Search for a wanted mean nearest-neighbour distance among crystals that contain sulfur

We look for a crystal with a mean nearest-neighbour distance of 2.59 Å, within 0.02 Å, among 11 crystals that contain sulfur. Candidates are calculated one at a time with r2SCAN, using the unnamed code. The table below lists the mean atomic mass of each candidate, which is already known.

```
candidate	structure	mean atomic mass (u)
Li2ZnSiSe2S2	C2	41.18
Zn6Te2Se3S	P1	76.37
LuAuSeS	I4_1md	120.74
Ge4TeS3	R-3m	64.29
Cu2ZnSnS4	I-42m	54.93
La4TeSO4	Cmmm	77.93
ZnHg2S3	Imm2	93.79
Ti4SN4O	Cm	29.56
Cd4Te3S	P-43m	108.06
La2HS2F	P-6m2	60.32
In4GeSb2S	I-42m	100.94
```

Earlier results for crystals that contain sulfur show that those with a higher mean atomic mass mostly have a larger mean nearest-neighbour distance. This guides the choice of candidates.

First, Ge4TeS3 is calculated, giving 2.75 Å.

This is too high, so the next candidate has a lower mean atomic mass: Li2ZnSiSe2S2, whose mean atomic mass is 41.18 u. It gives 2.27 Å.

A linear estimate puts the target at a mean atomic mass of about 56.59 u. Of the remaining crystals, Cu2ZnSnS4 comes closest with 54.93 u, and its calculation gives 2.32 Å.

The result is below the target. We therefore move to a crystal with a higher mean atomic mass, namely La2HS2F (60.32 u), which gives 2.60 Å.

This is the crystal the search was looking for.